Density of states near the Fermi level of NbH (I4/mmm) as a function of biaxial strain in the (001) plane

We asked at which biaxial strain in the (001) plane the density of states near the Fermi level of NbH (I4/mmm) reaches 0.547 states/eV per atom, to within 0.002 states/eV per atom, and answered this with PBEsol calculations in VASP. The setting can take only the values -1.5, -0.75, 0, +0.75 and +1.5 %, and no other values were available for the calculations.

The first run, at +1.5 %, gives 0.470 states/eV per atom. Because the first run was made at an extreme setting and its value came out too low, the search can move in one direction only. With +0.75 %, the result is 0.509 states/eV per atom.

Fitting a straight line to the last two points gives an estimate of about +0.02 %. The next run is at the nearest available setting, 0 %, and gives 0.533 states/eV per atom. The linear estimate based on the last two runs is about -0.44 %. At -0.75 %, the nearest setting available, the result is 0.547 states/eV per atom. The result falls within the tolerance, which completes the search after four runs.